# Nb (bcc): adjusting biaxial strain in the (001) plane to reach a set strain normal to the plane

To find the biaxial strain in the (001) plane at which the strain normal to the plane of Nb (bcc) comes to -0.841 % within 0.200 %, we ran r2SCAN+SOC calculations in the unnamed code. Runs were only possible at -1.5, -0.75, +0.75 and +1.5 %.

A first run was made at -0.75 % and gave 0.851 %.

Because a crystal that is stretched in a plane usually gets thinner across it and the last result was too high, the next setting followed directly: +0.75 %. Its run gave -0.884 %.

That met the target: +0.75 %, with -0.884 %, after two runs.